# Share of Pt replaced by Au required for a target lattice parameter a in Pt2SnBi (P-6m2)

At which share of Pt replaced by Au does the lattice parameter a of Pt2SnBi (P-6m2) reach 4.4129 Å, within 0.0100 Å? Calculations with PBE in the unnamed plane-wave code answer this. The available settings are limited to 0, 25, 50, 75 and 100 %.

Starting at 25 % gives a value of 4.3677 Å.

With the result too low and only one run so far, a second is made at 75 %: 4.4674 Å.

A linear estimate from the last two results puts the target near 48 %. The closest setting is 50 %, which gives 4.4078 Å.

The value is close enough to the target, so no further run is needed. The search took three runs.

The following table gives every run described above, in order of execution.

```
share replaced (%)   a (Å)
25                  4.3677
75                  4.4674
50                  4.4078
```